A density of states near the Fermi level of 1.549 states/eV per atom is wanted, within 0.010 states/eV per atom. The candidates are 11 crystals that contain yttrium. Each is calculated in turn, with r2SCAN in VASP. For each candidate, mean nearest-neighbour distance has already been calculated. The results are given in the table.

```
candidate,structure,mean nearest-neighbour distance (Å)
Y6SnPb,P4/mmm,3.41
YS,rock salt,2.76
Y2MgAu2Sn,P3m1,2.85
Y2SbTe2S,P-3m1,2.99
YTl,CsCl type,3.27
Y2Re4SiGeC2,Amm2,2.21
LuYAl4C4,P4/m,2.08
Y4CdAgHg2,R-3m,3.16
Y3InN,Pm-3m,2.60
Y2NbTe2S,P-3m1,2.80
Y3TiO6,P-62m,2.06
```

Earlier results for crystals that contain yttrium show that those with a larger mean nearest-neighbour distance mostly have a higher density of states near the Fermi level. This is used to guide the choice.

The first candidate is Y2NbTe2S. Its density of states near the Fermi level comes out as 0.722 states/eV per atom. Too low a value is found. Next comes Y6SnPb, whose mean nearest-neighbour distance is larger, at 3.41 Å. The result is 1.549 states/eV per atom. The target of 1.549 states/eV per atom is met by this crystal. The search stops here.